The task is to identify which of 8 crystals of space group I4/mcm that contain oxygen reaches a lattice parameter c of 8.4135 Å within 0.0200 Å. Calculations with AM05 in SIESTA treat one candidate at a time. Each candidate's mean atomic mass is known in advance and appears in the following table.

<table>
<tr><th>candidate</th><th>mean atomic mass (u)</th></tr>
<tr><td>ZnSnO3</td><td>46.4</td></tr>
<tr><td>CaSnO3</td><td>41.4</td></tr>
<tr><td>SrZrO3</td><td>45.4</td></tr>
<tr><td>SrSnO3</td><td>50.9</td></tr>
<tr><td>LaAlO3</td><td>42.8</td></tr>
<tr><td>SnPbO3</td><td>74.8</td></tr>
<tr><td>SrTiO3</td><td>36.7</td></tr>
<tr><td>BaZrO3</td><td>55.3</td></tr>
</table>

Among crystals of space group I4/mcm that contain oxygen, a higher mean atomic mass mostly goes with a larger lattice parameter c, according to earlier results. The search makes use of this.

1. For SrTiO3, the first candidate, the calculation gives 7.8211 Å.
2. Because the result is too low, BaZrO3 is calculated next. Its mean atomic mass of 55.3 u is higher, and it yields 8.3938 Å.

With this result the search for a crystal matching 8.4135 Å is complete.